The density of CdTe (zinc blende) as a function of pressure

The question for CdTe (zinc blende) is which pressure puts its density at 6.20 g/cm³, allowing 0.04 g/cm³ either way. We find out with Stillinger-Weber calculations in LAMMPS. Calculations were possible only at 0, 1, 2 and 4 GPa.

The search begins at 0 GPa, with a result of 5.79 g/cm³. The value so far is too low. Since pressure raises the density, the next setting should lie on the side that corrects this, so we try 1 GPa, which gives 5.99 g/cm³. A straight line through the last two runs reaches the target at about 2.0 GPa. The nearest available setting is 2 GPa, which gives 6.18 g/cm³. Since the result now agrees with the target within the tolerance, no further runs are needed.